**Matching a set volume per atom across crystals of space group R-3**

This entry searches 9 crystals of space group R-3 for a volume per atom of 25.69 Å³. A deviation of 0.40 Å³ is accepted. Each candidate is calculated in turn with r2SCAN in the unnamed plane-wave code.

Already known for all candidates is the mean atomic mass. It appears in the table.

```
candidate,mean atomic mass (u)
Li2TaPO6,32.2
CsAsF6,40.2
Ni5AuSn6,100.2
MgZrF6,28.7
Li2NbSbO6,32.5
HfZnO3,58.4
ZrV6N7,35.4
La3Au4,172.1
Pd3PtSe8,95.5
```

Among crystals of space group R-3, a higher mean atomic mass mostly goes with a larger volume per atom. This rule comes from earlier results. It is used to pick the next candidate. The search starts with ZrV6N7. The result is 9.24 Å³. The target is higher. Hence La3Au4 is tried, whose mean atomic mass is higher at 172.1 u. Its value is 25.73 Å³. This result meets the target of 25.69 Å³. The search ends with this crystal.